# A screen of crystals of two elements for a chosen volume per atom

The task is to find, among 12 crystals of two elements, a crystal whose volume per atom is 40.49 Å³, within 0.80 Å³. Each candidate is calculated in turn with SevenNet-0 as implemented in SevenNet.

The table below lists the known mean atomic mass of every candidate.

```
candidate           mean atomic mass (u)
AgBr (zinc blende)                 93.89
Fe2Mo (P6_3/mmc)                   69.21
Sb2O5 (P2_1/c)                     46.22
CrAs (Pnma)                        63.46
Zr3V (Fm-3m)                       81.15
VZn3 (Cu3Au type)                  61.77
InBi (zinc blende)                161.90
NiIr (P4/mmm)                     125.46
Ge3As4 (P6_3)                      73.94
TaBe12 (I4/mmm)                    22.24
WGe2 (P6_222)                     109.70
LaCo5 (P6/mmm)                     72.26
```

The choice of the next candidate follows a tendency seen in earlier results for crystals of two elements, where a higher mean atomic mass mostly goes with a larger volume per atom.

Starting with LaCo5, we obtain a volume per atom of 14.53 Å³.

With the result below the target, we continue with InBi, whose mean atomic mass is higher at 161.90 u. It gives 40.17 Å³.

No further crystals need to be examined, since this one meets the target within the tolerance.